# Searching crystals of three elements for a target minimum direct gap

We search among 9 crystals of three elements for one with a minimum direct gap of 2.00 eV within 0.20 eV, computing one candidate at a time with r2SCAN+rVV10 in VASP 6.6.1. We take the crystal structures as relaxed with PBEsol and do not relax them again.

We start from the mean atomic mass, which is known for all candidates:

| candidate | mean atomic mass (u) |
|---|---|
| InAlN2 (R-3m) | 42.45 |
| YTlTe2 (R-3m) | 137.12 |
| ScAlO3 (C2/m) | 23.99 |
| Rb3Ca2Cl7 (I4/mmm) | 48.73 |
| BaZr2O5 (C2/m) | 49.97 |
| Si3Ge4Sn (P-43m) | 61.69 |
| Cd2TeSe (P-4m2) | 107.85 |
| CaMg2Sb2 (P-3m1) | 66.44 |
| LaTaO4 (P2_1/c) | 63.98 |

Among crystals of three elements, a higher mean atomic mass has mostly gone together with a smaller minimum direct gap in earlier results, and the search makes use of this. The search opens with Cd2TeSe. Its minimum direct gap is 0.93 eV. Too low. Next comes CaMg2Sb2, with a lower mean atomic mass of 66.44 u. We obtain 1.89 eV. This crystal matches the target of 2.00 eV, and the search stops after two runs.